## Search for a target substitution energy among point defects in crystals that contain gallium

Calculations with PBEsol in the unnamed code are used to identify, among 15 point defects in crystals that contain gallium, a crystal with a substitution energy of 4.04 eV, within 0.20 eV. Candidates are taken one at a time. The table below lists the distance to the site's neighbours of each candidate as obtained in earlier calculations.

```json
[
  {"candidate": "Sr2AlGa3Au4", "crystal structure": "C222", "defect": "Pd-doped, cell of 30 atoms", "mean distance to neighbours (Å)": 2.52},
  {"candidate": "Ga3InAs4", "crystal structure": "R3m", "defect": "P-doped, cell of 48 atoms", "mean distance to neighbours (Å)": 2.40},
  {"candidate": "Mg2GaCuSe4", "crystal structure": "I-42m", "defect": "Cl-doped, cell of 40 atoms", "mean distance to neighbours (Å)": 2.65},
  {"candidate": "AlGa10InAs2P10", "crystal structure": "P1", "defect": "Ge-doped, cell of 24 atoms", "mean distance to neighbours (Å)": 2.44},
  {"candidate": "Ga3InP4", "crystal structure": "Amm2", "defect": "Zn-doped, cell of 32 atoms", "mean distance to neighbours (Å)": 2.32},
  {"candidate": "GaInBiAs", "crystal structure": "R3m", "defect": "Zn-doped, cell of 28 atoms", "mean distance to neighbours (Å)": 2.55},
  {"candidate": "GaAs", "crystal structure": "wurtzite", "defect": "Al-doped, cell of 48 atoms", "mean distance to neighbours (Å)": 2.45},
  {"candidate": "AlGaIn2Sb4", "crystal structure": "P3m1", "defect": "Mg-doped, −2.4% biaxial strain in the (0001) plane, cell of 32 atoms", "mean distance to neighbours (Å)": 2.73},
  {"candidate": "GaSb", "crystal structure": "zinc blende", "defect": "C-doped, cell of 32 atoms", "mean distance to neighbours (Å)": 2.30},
  {"candidate": "GaAlAs2", "crystal structure": "Cm", "defect": "Si-doped, cell of 36 atoms", "mean distance to neighbours (Å)": 2.40},
  {"candidate": "Sc5GaN6", "crystal structure": "C2/m", "defect": "Sn-doped, cell of 24 atoms", "mean distance to neighbours (Å)": 2.22},
  {"candidate": "GaN", "crystal structure": "zinc blende", "defect": "As-doped, cell of 54 atoms", "mean distance to neighbours (Å)": 2.24},
  {"candidate": "Ga6P5N", "crystal structure": "Cm", "defect": "Cd-doped, cell of 36 atoms", "mean distance to neighbours (Å)": 2.31},
  {"candidate": "Y3Al2GaIn2N8", "crystal structure": "Cm", "defect": "Ca-doped, cell of 32 atoms", "mean distance to neighbours (Å)": 2.37},
  {"candidate": "Mg2Ga3Ru", "crystal structure": "R-3m", "defect": "Zn-doped, cell of 24 atoms", "mean distance to neighbours (Å)": 2.80}
]
```

Earlier results for point defects in crystals that contain gallium show that a larger distance to the site's neighbours mostly goes with a lower substitution energy. This tendency guided the choice of candidates.

The first calculation, for Ge-doped AlGa10InAs2P10, yields a substitution energy of 1.12 eV. The result lies below the target, so Sn-doped Sc5GaN6, whose distance to the site's neighbours is smaller at 2.22 Å, is calculated next. It yields 5.08 eV. From the last two results, a linear estimate gives a distance to the site's neighbours of roughly 2.28 Å. The nearest remaining candidate, C-doped GaSb, has 2.30 Å and gives 3.95 eV. With a value of 3.95 eV, C-doped GaSb meets the target of 4.04 eV. The search required three runs.